The task is to find, among 10 crystals that contain bismuth, a crystal whose density is 9.0 g/cm³ within 0.4 g/cm³. Calculations with PBEsol in VASP treat one candidate after another. The table below gives the known mean atomic mass of every candidate.

| candidate | structure | mean atomic mass (u) |
|---|---|---|
| MoBi | WC type | 152 |
| IrBi | zinc blende | 201 |
| KBiO3 | cubic perovskite | 59 |
| BiAs | CsCl type | 142 |
| Ta2Bi | P6_3/mmc | 190 |
| Sr2BiSb2 | Immm | 126 |
| BiS2 | rutile | 91 |
| BiTe | rock salt | 168 |
| BBi | P6_3/mmc | 110 |
| BiBrO | P4/nmm | 102 |

Among crystals that contain bismuth, a higher mean atomic mass has mostly gone with a higher density in earlier results, and the search uses this. First comes MoBi, whose density is 23.8 g/cm³. To lower the result, we choose BiS2, whose mean atomic mass of 91 u is lower. The calculation gives 5.6 g/cm³. A straight line through the last two results puts the target at a mean atomic mass of about 102 u. Of the remaining candidates, BiBrO comes nearest, with 102 u, and it gives 8.1 g/cm³. The last two results, joined by a straight line, reach the target at a mean atomic mass of about 106 u. Next comes BBi, the closest left at 110 u, which gives 8.9 g/cm³. The search ends with BBi: its value of 8.9 g/cm³ meets the target.